This entry determines, by calculations with PBEsol in GPAW, the pressure that brings the lattice parameter c of Co3NiSi4 (R3) to 7.651 Å within 0.003 Å. The settings open to calculation are restricted to 0, 1.5, 3 and 6 GPa.

The first calculation, at 0 GPa, yields 7.668 Å. The value so far is too high. Since pressure usually shortens the lattice parameters, the next setting is 1.5 GPa, which gives 7.652 Å. That result lies within the tolerance, and the search is complete.